Which of the 12 crystals that contain tantalum reaches a formation energy of −0.946 eV/atom, within 0.100 eV/atom, follows from calculations with PBE in ABINIT, run for one candidate at a time.

Each candidate already has a calculated mean nearest-neighbour distance from earlier work, listed here:

| candidate | structure | mean nearest-neighbour distance (Å) |
|---|---|---|
| Ta2VN3 | P-62m | 2.010 |
| TaNb | P4/mmm | 2.765 |
| TaBO4 | I4_1/amd | 1.574 |
| SrMgTaAlO6 | F-43m | 2.070 |
| TaMo3N4 | P-3m1 | 2.176 |
| Y2TaNbO8 | C2 | 1.964 |
| Ta6CN2 | P312 | 2.170 |
| Ta2N | P-31m | 2.156 |
| TaAl | CsCl type | 2.792 |
| Li2TaNbO6 | R3 | 1.937 |
| Ta2O5 | Pbam | 1.865 |
| TiTaNbAl9 | Fmm2 | 2.711 |

Among crystals that contain tantalum, a larger mean nearest-neighbour distance mostly goes with a higher formation energy, according to earlier results. The search uses this to choose candidates.

The first result, for SrMgTaAlO6, is −2.748 eV/atom. Too low. A candidate with a larger mean nearest-neighbour distance follows, namely TiTaNbAl9 at 2.711 Å, and yields −0.387 eV/atom. Since the value lies above the target, the search picks TaMo3N4, whose mean nearest-neighbour distance of 2.176 Å is smaller. It gives −0.536 eV/atom. The result exceeds the target. The search moves to a smaller mean nearest-neighbour distance and takes Ta2N (2.156 Å), which gives −0.922 eV/atom. This matches the target of −0.946 eV/atom, and the search ends after four runs.